The aim was a volume per atom of 17.39 Å³ for SrHfMo2P6 (Pma2), to within 0.02 Å³, by adjusting the biaxial strain in the (001) plane. The calculations used PBEsol in GPAW. Calculations can only be run at the following settings: 0, +0.5, +1 and +1.5 %.

At 0 %, the calculation gives 17.28 Å³. At this point the result is too low. It is known that stretching a crystal usually gives it more volume, so the search moves to +1 %. This gives 17.52 Å³. Linearly, the target would be reached at about +0.46 %. The nearest setting available is +0.5 %, and it yields 17.40 Å³. This agrees with 17.39 Å³ within the tolerance, so no further runs are needed.